**Finding the share of Sn replaced by Hf at which SnSeS (single layer) has the wanted mean nearest-neighbour distance**

We want to find the share of Sn replaced by Hf at which the mean nearest-neighbour distance of SnSeS (single layer) comes to 2.5683 Å, to within 0.0020 Å, using PBEsol calculations in GPAW. The calculations can be done at 0, 33.3, 66.7 and 100 % and at no other settings.

At 0 %, the starting point, the result is 2.6093 Å. The first run already used the setting at the end of the range, and its value came out too high. Only settings on one side remain, so the next run used 33.3 %, which gave 2.5968 Å.

The last step went the right way but not far enough, so the next run is at 66.7 %, further on. It gives 2.5783 Å. Drawing a straight line through the last two results puts the target at roughly 85 %. The next run was therefore at 100 %, the nearest available setting, and gives 2.5689 Å. This lies close enough to the target value of 2.5683 Å, so no further runs are needed.